For Ga5AsP4 (R3m), we search for the pressure that brings the density to 4.487 g/cm³, within 0.005 g/cm³. Each run uses MACE-MPA-0+D3(BJ) in MACE. The available runs use 0, 0.5, 1 and 2 GPa, and nothing lies in between.

We start at 0 GPa and obtain 4.383 g/cm³. So far the value is too low. We know that pressure raises the density. This points to 0.5 GPa as the next setting, and it yields 4.410 g/cm³. A linear estimate from the last two runs puts the target near 1.93 GPa. We run the nearest available setting, 2 GPa, and obtain 4.486 g/cm³. With this value inside the tolerance, no further run is needed.